Here we want to know what strain along [0001] under uniaxial stress brings the transverse strain of SiC (wurtzite) to 0.191 %, within a tolerance of 0.030 %. Each step is a calculation with r2SCAN using GPAW. In this tutorial, the only settings we can run are -3, -1.5, +1.5 and +3 %.

The first calculation, at −1.5 %, gives 0.126 %.

So far the value is too low. Since a crystal that is stretched in one direction usually shrinks across it, the next setting should lie on the side this points to, so we try −3 %. It gives 0.273 %. Neighbouring settings −3 % and −1.5 % bracket the target of 0.191 %, yet neither comes within the tolerance, so no setting works here. Of the two, −1.5 % comes closest, giving 0.126 %. Drawing a straight line between the two results, we would reach the target at about −2.2 %.